Target: a density of states near the Fermi level of 1.57 states/eV per atom for Ti2Ga (P6_3/mmc), tolerance 0.03 states/eV per atom. Variable: thickness of a film with (10-10) faces. Calculations: vdW-DF-C09 in SIESTA 5.4.2. Structural relaxation was done separately, with PBEsol, prior to these calculations. Only the settings 3.9, 7.8, 11.6 and 15.5 Å can be run.

A first calculation at 3.9 Å returns 2.05 states/eV per atom. Result of the first run, made at an extreme setting: too high. This leaves settings on one side only. 7.8 Å is run next and gives 1.57 states/eV per atom. The result meets the target of 1.57 states/eV per atom within tolerance. The search ends after two runs.